We search 9 crystals that contain antimony for an effective hole mass of 0.93 mₑ within 0.03 mₑ, calculating each candidate separately with LDA in SIESTA. The calculations start from structures already relaxed with rev-vdW-DF2.

The following table lists the minimum direct gap for each candidate, taken from earlier calculations.

```
candidate    structure  minimum direct gap (eV)
Y2GeSb2Te7        P3m1                    0.590
Sb4Te3S3            Cm                    0.551
AlB3SbN3          Imm2                    1.727
Sc2GeSb2Te7       P3m1                    0.518
GeBiSbTe4          R3m                    0.384
GeBiSbSe4          R3m                    0.408
B5SbN6              Cm                    3.177
B6SbN5             R32                    0.787
BSbN2            P-3m1                    2.201
```

The search draws on a trend from earlier results: crystals that contain antimony with a larger minimum direct gap mostly have a larger effective hole mass.

We start with Sc2GeSb2Te7, whose effective hole mass comes out as 0.28 mₑ. Too low, so we choose BSbN2, whose minimum direct gap is larger at 2.201 eV. Its result is 0.55 mₑ. Since the value is too low, we move to a larger minimum direct gap and calculate B5SbN6 (3.177 eV), which yields 1.21 mₑ. The search ends without a match. The results so far and the rule that guides the search indicate that the wanted crystal should have a minimum direct gap between 2.201 eV and 3.177 eV, but no untried candidate falls in that range. The closest result is that of B5SbN6, at 1.21 mₑ.